The biaxial strain in the (001) plane at which the strain normal to the plane of Mn2FeNi9 (Cmmm) reaches -1.199 %, within 0.200 %, was sought by calculations at the PBEsol level with Quantum ESPRESSO 7.5. For this search, computations are limited to the settings -2, -1, +1 and +2 %.

A first calculation was made at +2 %, yielding -2.281 %.

A value that is too low has been obtained up to this point. Since a crystal that is stretched in a plane usually gets thinner across it, the setting +1 % is selected next, and the result is -1.141 %. The tolerance is met, and the search is concluded with two runs in total.